This entry records a search for the biaxial strain in the (0001) plane at which AlN (wurtzite) has a minimum direct gap of 4.888 eV, to within 0.020 eV. All runs use r2SCAN+D3(BJ) in GPAW 26.7.0. Calculations could be carried out only at the following settings: -0.5, 0, +0.5 and +1 %.

The first run, at 0 %, gave 5.010 eV. The value exceeds the target, and one run alone does not indicate the direction. A second run at -0.5 % gave 5.120 eV. The last two results, joined by a straight line, indicate roughly +0.55 %. At +0.5 %, the closest setting, the result was 4.901 eV. This result falls within the accepted tolerance around the target of 4.888 eV. No further setting was tested.

For reference, all runs are collected in the following table in chronological order.

| strain (%) | minimum direct gap (eV) |
|---|---|
| 0 | 5.010 |
| -0.5 | 5.120 |
| 0.5 | 4.901 |